# Screening of crystals of two elements for a target maximum atomic spin moment

The question addressed was which of 11 crystals of two elements attains a maximum atomic spin moment of 1.78 μB, within 0.08 μB. The maximum atomic spin moment was calculated successively for single candidates, using LDA with SIESTA 5.4.2. The geometries used were obtained from a preceding relaxation with PBEsol. The table below gives the density of states near the Fermi level of each candidate, as obtained in earlier calculations.

| candidate | structure | DOS within 0.2 eV of the Fermi level (states/eV per atom) |
|---|---|---|
| NiPd | R-3m | 1.649 |
| Fe4Co | Fmmm | 1.101 |
| Fe5Co3 | Im-3m | 0.560 |
| Co7Pt | Fmm2 | 0.873 |
| Co3Pd | R-3m | 1.145 |
| Ni3Au | Cu3Au type | 1.726 |
| FeMo | Cmme | 0.782 |
| Ni7Pd | P2/m | 1.697 |
| CoNi | P4/mmm | 1.215 |
| FeSb2 | I4/mcm | 1.012 |
| TiCo | CsCl type | 1.314 |

In earlier results for crystals of two elements, candidates with a higher density of states near the Fermi level mostly showed a smaller maximum atomic spin moment. The search is directed accordingly. The calculations began with Fe5Co3, whose maximum atomic spin moment came out as 2.63 μB. The value exceeds the target. Accordingly, FeSb2, whose density of states near the Fermi level is higher at 1.012 states/eV per atom, was calculated next and yielded 1.82 μB. This crystal meets the tolerance and is recorded as the result of the search, which required two runs.